This section determines the share of Sn replaced by Zr at which GeSn3O8 (P2/m) has a lattice parameter b of 3.1768 Å, within 0.0040 Å, using rigid-ion Morse in LAMMPS 22 Jul 2025. At present, runs can be set up at 0, 33.3, 66.7 and 100 % only.

At 0 %, the first run gives 3.1068 Å. Because the opening run already used the outermost setting and came out too low, the search could move in one direction only. The next run used 66.7 %, with the result 3.1556 Å. From a linear estimate through the last two runs, the target lies at about 96 %. The closest setting, 100 %, gives 3.1791 Å. The target is reached at 100 %, with 3.1791 Å.